### Screening crystals of space group Amm2 that contain sulfur for a given Young's modulus

To find a Young's modulus of 34.40 GPa, within 2.00 GPa, among 10 crystals of space group Amm2 that contain sulfur, I ran SevenNet-0 calculations in SevenNet for one candidate after another.

For each candidate, the formation energy from earlier calculations is as follows.

| candidate | formation energy (eV/atom) |
|---|---|
| Cd4TeSeS2 | -0.575 |
| Ag2Au2SeS | 0.018 |
| Li2Ga4CuAgS8 | -0.775 |
| Cd2SeSO8 | -1.145 |
| MgCd3Se2S2 | -0.804 |
| Ti2Pb2SO5 | -2.127 |
| Zr3HfS8 | -1.391 |
| Mg2SeSO8 | -1.711 |
| ZrHfS3O | -1.901 |
| MgHg3Se2S2 | -0.435 |

Earlier results for crystals of space group Amm2 that contain sulfur show that those with a higher formation energy mostly have a lower Young's modulus, and this is used to guide the choice of candidates.

For the first candidate, Li2Ga4CuAgS8, the Young's modulus comes out as 59.84 GPa. The value is too high. Moving to a higher formation energy, the next candidate was Ag2Au2SeS, with 0.018 eV/atom, and it gave 25.15 GPa. Draw a straight line through the last two points. It reaches the target at a formation energy of roughly -0.193 eV/atom. MgHg3Se2S2, at -0.435 eV/atom, is the closest match left. It gives 34.48 GPa. This crystal is accordingly the one that was being looked for, and no further candidates need to be examined.